Calculations with PBE in GPAW are used to find the strain along [11-20] under uniaxial stress at which TaNbC2 (R-3m) has a Fermi velocity of 7.40 ×10⁵ m/s, to within 0.02 ×10⁵ m/s. All structures used here had first been relaxed with PBEsol. At settings other than 0, +1, +2 and +3 %, no runs could be done.

We start at 0 %, which gives 7.64 ×10⁵ m/s. With the first run at the limit of the range and its value too high, only the settings on the far side were left to try. +2 % came next and gave 7.40 ×10⁵ m/s. The run at +2 % gives 7.40 ×10⁵ m/s, which meets the target of 7.40 ×10⁵ m/s. In total, two runs were needed.